Finding the biaxial strain in the (001) plane at which Si (C2/m) reaches a target minimum optical phonon frequency

At which biaxial strain in the (001) plane does the minimum optical phonon frequency of Si (C2/m) reach 101.6 cm⁻¹, within 0.5 cm⁻¹? Calculations with r2SCAN in the unnamed code answer this. Runs can only be done at -0.8, 0, +0.8 and +1.6 %. Nothing in between is available.

A first run at 0 % gives a value of 98.7 cm⁻¹.

The value is below the target. To find the direction, a second run is made at +0.8 %, giving 101.9 cm⁻¹. That is close enough to the target of 101.6 cm⁻¹, so the search stops here after two runs.